### Which of the crystals of space group R3m that contain sulfur has the wanted minimum direct gap?

We looked for a crystal among 12 crystals of space group R3m that contain sulfur whose minimum direct gap is 1.260 eV, with a tolerance of 0.060 eV. Each candidate was calculated in turn with r2SCAN+rVV10 in VASP.

The table below lists the mean nearest-neighbour distance of each candidate, taken from earlier calculations.

| candidate | mean nearest-neighbour distance (Å) |
|---|---|
| SnPb4TeS4 | 2.9740 |
| WS2 | 2.4049 |
| CdPbSeS | 2.8244 |
| Ga2CS | 2.0615 |
| GeSb2S4 | 2.6400 |
| GaInS2 | 2.4301 |
| Ga2SeS | 2.3957 |
| MoSeS | 2.4485 |
| HfSeS | 2.5995 |
| WSeS | 2.4491 |
| HgPbS2 | 2.5968 |
| Al2SeS | 2.3771 |

Earlier results for crystals of space group R3m that contain sulfur show that those with a larger mean nearest-neighbour distance mostly have a smaller minimum direct gap. We used this to guide which candidate to try. For Ga2CS, our first candidate, we get a minimum direct gap of 1.651 eV. This is higher than we want, so we went to Ga2SeS, whose mean nearest-neighbour distance of 2.3957 Å is larger. We get 1.747 eV. The result for Ga2SeS is further from the target than before, which the rule of thumb did not predict. The mean nearest-neighbour distance is only part of the story, and the search goes on. Since the value lay above the target, the next candidate was HgPbS2, which has a larger mean nearest-neighbour distance of 2.5968 Å, and its calculation returned 1.298 eV. So this is the crystal we were looking for.